## Determination of the biaxial strain in the (010) plane at which Ga3Cd5 (Pmmm) attains a prescribed density

For Ga3Cd5 (Pmmm), the biaxial strain in the (010) plane is sought at which the density amounts to 7.75 g/cm³, with a tolerance of 0.01 g/cm³. Calculations with PBEsol in VASP 6.6.1 serve to find it. The settings open to calculation are restricted to 0, +1, +2 and +3 %.

The search is begun at 0 %, where 7.96 g/cm³ is obtained. The value obtained so far is too high. Since stretching a crystal usually lowers its density, the next run is made at +2 %, which gives 7.80 g/cm³.

A straight line drawn through the last two points meets the target at about +2.6 %. The next run is carried out at the nearest available setting, +3 %, with the result 7.75 g/cm³. The deviation from the target of 7.75 g/cm³ is within the tolerance, so the search stops here, after three runs in all.